The aim is to determine the strain along [100] under uniaxial stress at which the mean nearest-neighbour distance of Zn3SeS2 (Cm) reaches 2.3477 Å to within 0.0005 Å. The question is addressed through calculations with PET-MAD-S 1.6 in UPET. Runs were possible at -2.4, -1.6, -0.8 and 0 % only, and the discussion below is confined to these settings.

The first calculation, at 0 %, gives 2.3538 Å.

At -0.8 %, the calculation gives 2.3508 Å. This setting was selected because the preceding value was too high and because stretching a crystal usually moves its atoms apart.

A straight line through the last two results reaches the target at about -1.63 %. The nearest available setting is -1.6 %, which gives 2.3478 Å.

As this value is within the tolerance of the target, the search is concluded, having required three runs in total.